**Screening crystals of space group I4/mmm by mean nearest-neighbour distance**

We look for a crystal among 11 crystals of space group I4/mmm whose mean nearest-neighbour distance is 2.8459 Å, within 0.0200 Å. The mean nearest-neighbour distance is calculated with PBEsol, using VASP 6.6.1, for one candidate after the other.

For every candidate, the mean atomic mass is already known. It is given in the following table.

| candidate | mean atomic mass (u) |
|---|---|
| LaCo2Si2 | 62.6 |
| InPd3 | 108.5 |
| ZrTa2Nb2N5 | 70.9 |
| CeCo2Si2 | 62.8 |
| NdNi2Si2 | 63.6 |
| Au | 197.0 |
| Ba2Mn3As2O2 | 69.0 |
| Ti2Zn5Ir | 76.9 |
| Ca2GeO4 | 31.0 |
| TiMoGe | 72.1 |
| Ni2IrSi6 | 53.1 |

We can narrow the search with a trend seen in earlier results for crystals of space group I4/mmm: those with a higher mean atomic mass mostly also have a larger mean nearest-neighbour distance.

The first candidate is ZrTa2Nb2N5, with a mean nearest-neighbour distance of 2.1866 Å.

The value falls short of the target, so we go to a higher mean atomic mass. For Au (mean atomic mass 197.0 u), the result is 2.8340 Å.

That is close enough to 2.8459 Å, and the search among the crystals is complete.